Among 11 crystals that contain platinum, we look for one with a longitudinal speed of sound of 5.63 km/s within 0.10 km/s. The longitudinal speed of sound is calculated for one candidate at a time with MACE-MPA-0 in MACE. For each candidate, the mean nearest-neighbour distance has been calculated before. These values are summarised in the table that follows.

```
candidate,structure,mean nearest-neighbour distance (Å)
Co8Pt,I4/mmm,2.46
TiPt7Si8,Pm,2.44
NiPtSiGe,Pmn2_1,2.40
PtRhPb4,Cmme,2.95
Co2PtRu2Si10,R3m,2.37
Pt3SnTe8,P-3m1,2.75
MnAgPtPb,F-43m,2.89
Co4PtRu2Si2Ge2,P3m1,2.40
Sr3CaPtO6,R-3c,2.24
PtSb2,Pa-3,2.72
Li6PtPb2,P-62m,2.75
```

For crystals that contain platinum, earlier results link the mean nearest-neighbour distance to the longitudinal speed of sound. Those with a larger mean nearest-neighbour distance mostly have a lower longitudinal speed of sound. The search makes use of this trend. Starting with Pt3SnTe8, the result is 3.12 km/s. The result is below the target. A smaller mean nearest-neighbour distance is chosen next: Co2PtRu2Si10, with 2.37 Å, which gives 5.56 km/s. The crystal therefore meets the target. No further candidates were examined.